At which pressure does the volume per atom of RhRu (C2) reach 12.85 Å³, within 0.03 Å³? Calculations with PBEsol in GPAW are used to find out. Only the settings 0, 4, 8, 12 and 16 GPa can be computed.

A first calculation at 8 GPa yields 13.14 Å³.

It is established that pressure lowers the volume per atom. With the value so far too high, the search continues at 16 GPa. The result is 12.86 Å³. With the target at 12.85 Å³, the result falls within the tolerance. The search therefore stops.